Which of 11 films with (001) faces has an electron affinity of 4.936 eV, within 0.200 eV? The electron affinity is calculated with PW91 in VASP 6.6.1, one candidate at a time. All structures had first been relaxed, using PBE.

The table lists the band gap of each candidate from earlier calculations.

\begin{tabular}{lrrr}
\hline
candidate & crystal structure & film & band gap (eV) \\
\hline
ZrO2(001) & I4\_1/amd & 10.8 Å & 3.16 \\
TiO2(001) & rutile & 4.5 Å & 1.31 \\
Ba2HfO4(001) & I4/mmm & 20.4 Å & 2.74 \\
GeO2(001) & P4\_12\_12 & 5.5 Å & 1.96 \\
SiO2(001) & P4\_12\_12 & 5.3 Å & 3.27 \\
LuScO3(001) & C2/m & 17.6 Å & 3.79 \\
MgHf2O5(001) & Cmcm & 10.5 Å & 3.54 \\
HfO2(001) & I4\_1/amd & 10.6 Å & 3.52 \\
OsS2(001) & Pa-3 & 11.3 Å & 0.38 \\
SnS2(001) & Fd-3m & 7.9 Å & 0.99 \\
Na3HF2(001) & C2/m & 12.7 Å & 3.86 \\
\hline
\end{tabular}

Earlier results for films with (001) faces show that those with a larger band gap mostly have lower values of electron affinity. This guides the choice.

Calculated first, LuScO3(001) gives 2.366 eV.

The value is too low, so TiO2(001) is tried next for its smaller band gap of 1.31 eV. It gives 4.177 eV.

That is too low, so a crystal with a smaller band gap comes next: SnS2(001), with 0.99 eV. It gives 5.062 eV.

This is the crystal that was looked for, and the search ends.